The aim is to find, among 13 crystals of space group Imm2, a crystal whose mean nearest-neighbour distance is 2.3685 Å within 0.0200 Å. We use PET-OMAD-S in UPET and calculate one candidate at a time.

Below, each candidate is shown with its mean atomic mass, which is known beforehand.

```
candidate    mean atomic mass (u)
Al2BAs2P                     40.9
Cd3Te2Se                    111.9
CsRbSiI5Br                  106.8
Ta2NbN3                      82.8
TiTa3NbC5                    74.4
ZrMoP2                       62.3
BeCd2Te3                    102.8
ZrTaNbN3                     67.9
HfSi2C3                      45.1
Si9Pb                        46.0
Cs2TiBr2Cl4                  68.4
ZnCd2Te2Se                  104.1
In2BAsP2                     62.9
```

Earlier work on crystals of space group Imm2 shows that their mean nearest-neighbour distances mostly grow with their mean atomic masses, so the mean atomic mass of a candidate is a fair guide to its mean nearest-neighbour distance.

The first candidate is Al2BAs2P, and its mean nearest-neighbour distance comes out as 2.1855 Å.

We need a higher value, so we choose ZrMoP2 with its higher mean atomic mass of 62.3 u. It gives 2.4958 Å.

A linear estimate from the last two results places the target near a mean atomic mass of 53.5 u. The closest remaining candidate is Si9Pb, with 46.0 u. It gives 2.3741 Å.

This crystal meets the target of 2.3685 Å, so the search stops after three runs.